Among 13 crystals that contain vanadium, we calculate the maximum atomic spin moment of one candidate at a time with PBE in SIESTA 5.4.2, looking for one within 0.05 μB of 1.88 μB.

From previous calculations, the candidates have these values of mean nearest-neighbour distance:

| candidate | mean nearest-neighbour distance (Å) |
|---|---|
| VO2 (fluorite) | 2.061 |
| HfVO4 (P2_1/c) | 1.960 |
| KVO2 (P4/mmm) | 2.272 |
| TiVSi (half-Heusler) | 2.607 |
| Zr2VZn3 (R-3m) | 2.741 |
| V2ZnO4 (I4_1/amd) | 1.990 |
| VSeO (Cmmm) | 2.128 |
| TiV3O8 (P2/m) | 1.923 |
| NaVS2 (R3m) | 2.564 |
| SrVO3 (cubic perovskite) | 2.090 |
| VO2 (I4_1/amd) | 1.922 |
| Li3VNi3O8 (R-3m) | 1.964 |
| NbV3O8 (Cmmm) | 1.954 |

The choice is guided by a pattern seen earlier in crystals that contain vanadium. Those whose mean nearest-neighbour distance is larger mostly have a larger maximum atomic spin moment. The search begins with VO2 (I4_1/amd), giving 1.08 μB. Since the value falls short, we look for a larger mean nearest-neighbour distance and choose KVO2, with 2.272 Å. Its result is 2.26 μB. Drawing a straight line through the last two points suggests a mean nearest-neighbour distance of roughly 2.159 Å. The nearest remaining candidate is VSeO (2.128 Å), which gives 1.56 μB. The trail ends here without a match. The pattern in the data points to a mean nearest-neighbour distance somewhere between 2.128 Å and 2.272 Å, but no candidate that is still untested lies in that range. Of the crystals we did try, VSeO came nearest, with 1.56 μB.